The aim of this part was to find the share of O replaced by S at which the density of CaO (rock salt) reached 2.659 g/cm³, within 0.030 g/cm³. To answer this, calculations were run with PET-MAD-S 1.6 in UPET 0.3.1. Calculations could be done only for the settings 0, 25, 50, 75 and 100 %, and no values between or beyond these were available.

The first run, at 50 %, gave 2.802 g/cm³. The value was above the target. Since one run could not show the direction, a second run was made at 25 %, which gave 3.022 g/cm³. A straight line through the last two runs reached the target at about 66 %. The nearest available setting was 75 %, which gave 2.661 g/cm³. As this was close enough to 2.659 g/cm³, the search was finished.